Adjustment of share of Cu replaced by Pd to reach the required maximum atomic spin moment of CoNiCu2 (Pmm2)

At which share of Cu replaced by Pd does the maximum atomic spin moment of CoNiCu2 (Pmm2) come to 1.888 μB, within 0.010 μB? Calculations with PBE in VASP 6.6.1 answer this. The set of permitted settings is 0, 25, 50, 75 and 100 %. Runs outside this set are not possible.

The search starts at 50 %, which gives 1.841 μB. Since the result falls short of the target and a single point gives no direction, a probe at 0 % follows. It returns 1.674 μB. By a linear estimate, the target lies at about 64 %. Running at the nearest available setting, 75 %, gives 1.870 μB. Correct direction, insufficient step. Next: 100 %. Result: 1.894 μB. The target of 1.888 μB is met within tolerance, and the search stops here.